The aim is the biaxial strain in the (001) plane at which Ge8Te5Se3 (Cm) has a band gap of 0.35 eV, within 0.01 eV. Runs with HSE06@PBE in GPAW 26.7.0 are used to find it. Structures used here come from an earlier relaxation with r2SCAN. Runs are available only at -1.5, 0, +1.5 and +3 %.

The first run, at 0 %, gives 0.53 eV. With the result too high and only one run so far, a second is made at −1.5 %: 0.59 eV. The last step went the wrong way, so the next run is on the other side, at +3 %. It gives 0.36 eV. The value is close enough to the target, so no further run is needed. The search took three runs.